**Looking for the right volume per atom among crystals of space group R3m**

There are 10 crystals of space group R3m to choose from, and the target is a volume per atom of 10.26 Å³, within 0.50 Å³. Each candidate gets its own r2SCAN+SOC calculation in the unnamed code.

The table below lists the mean atomic mass of each candidate, known beforehand.

```
candidate  mean atomic mass (u)
ScBN2                        21
Ga3InBAs5                    71
InBN2                        38
In2AsN                       80
BaZn2Ni                      82
In2PN                        69
GaInBiAs                    117
In2SbN                       91
BaNiIr2                     145
MgZnIN                       58
```

Guided by earlier results for crystals of space group R3m, the search relies on the finding that those with a higher mean atomic mass mostly show a larger volume per atom.

The search starts with In2AsN, which gives 21.49 Å³.

Too high, then. Next is ScBN2, whose mean atomic mass of 21 u is lower, and it yields 10.00 Å³.

This is the crystal the search was looking for, found after two runs.